The question was which of 10 crystals that contain titanium would reach a shear modulus of 238.50 GPa, to within 5.00 GPa. To answer it, the shear modulus was calculated for one candidate after another with HISS, using the unnamed plane-wave code. The following table gives the volume per atom of the candidates, which had been calculated earlier.

| candidate | volume per atom (Å³) |
|---|---|
| Ti2SiGeO8 (I-4m2) | 9.83 |
| TiAlPt2 (P4/mmm) | 14.52 |
| TiMnIrGe (F-43m) | 13.11 |
| Ti2VC3 (Immm) | 9.38 |
| TiPtGe (half-Heusler) | 17.18 |
| TiZn2GeO6 (R3) | 9.65 |
| Ti4NiPt3Ge4 (P-43m) | 16.53 |
| HfTi2C3 (Immm) | 10.78 |
| TiNiGe (half-Heusler) | 14.46 |
| Ti2NiPtGe2 (P-4m2) | 15.86 |

Earlier results for crystals that contain titanium showed that those with a larger volume per atom mostly had a lower shear modulus, and this was used to guide the choice of candidates.

I started with HfTi2C3, which gave 211.37 GPa. Because the result was too low, the search turned to a smaller volume per atom. Ti2VC3, with a volume per atom of 9.38 Å³, gave 236.87 GPa. This matched the target of 238.50 GPa, and the search was stopped.